Using HSE06@PBE in GPAW, we calculate the band gap of 13 crystals of four elements one at a time until one reaches 3.332 eV, within 0.100 eV. Before these calculations, the structures were relaxed with PBEsol, which is not the method used for the values themselves. For each candidate, the mean atomic mass is known in advance, as the following table shows.

| candidate | structure | mean atomic mass (u) |
|---|---|---|
| Sr2TaGaO6 | I4/m | 52 |
| Mg5HgSe5S | Cm | 62 |
| ZnAl2GeN4 | Pm | 31 |
| MgZnCd2Se4 | Pm | 79 |
| SiGeSn2O8 | P2/m | 39 |
| ZnAlGaO4 | Imma | 32 |
| Zn4Pb4SeS7 | Cm | 87 |
| CaHfAl2O6 | P4/mmm | 37 |
| AlGa2InP4 | P-4m2 | 51 |
| AlGa3In4N8 | P-4 | 50 |
| Al7Ga2As6P3 | Cm | 48 |
| MgZnCdO3 | Imm2 | 42 |
| Al2GaInSb4 | Pm | 91 |

To decide which candidate to try, we rely on earlier results for crystals of four elements, in which those with a higher mean atomic mass mostly have a smaller band gap.

1. For the first candidate, CaHfAl2O6, the calculation gives 4.013 eV.
2. The result is too high, so we pick Al7Ga2As6P3, which has a higher mean atomic mass of 48 u. Its calculation gives 2.067 eV.
3. A linear estimate based on the last two results gives a mean atomic mass of about 41 u, and MgZnCdO3, with 42 u, is closest among the remaining candidates. Its result is 2.307 eV.
4. That is too low, so the next candidate should have a lower mean atomic mass: SiGeSn2O8, with 39 u, which gives 3.304 eV.

This is the crystal we were looking for, so the search ends here after four runs.